This search asks at which biaxial strain in the (11-20) plane BaCd2P2 (P-3m1) reaches a minimum direct gap of 0.788 eV, within 0.009 eV. GPAW 26.7.0 with PBEsol supplies the values. Only the settings -3, -1.5, 0, +1.5 and +3 % are available for a run, and the search stays within them.

The first run, at 0 %, gives 0.757 eV. Too low, and with only one run we cannot yet choose a direction. At +1.5 %, the second run yields 0.610 eV. The direction is wrong, so we switch sides and calculate at -1.5 %. The result is 0.789 eV. The result falls within the tolerance, which completes the search. An interpolation between the runs places exactly 0.788 eV at about -1.45 %.